Using r2SCAN in the unnamed plane-wave code, we look for the pressure that brings the lattice parameter c of ZrHfGa2P4F2 (Imm2) to 6.55 Å, with a tolerance of 0.01 Å. The available settings are limited to 0, 2, 4 and 6 GPa.

The first run, at 0 GPa, gives 6.67 Å. Our current value is too high, and pressure usually shortens the lattice parameters. The search therefore moves to 4 GPa, which gives 6.55 Å. The result is close enough to the target, so we are done after two runs.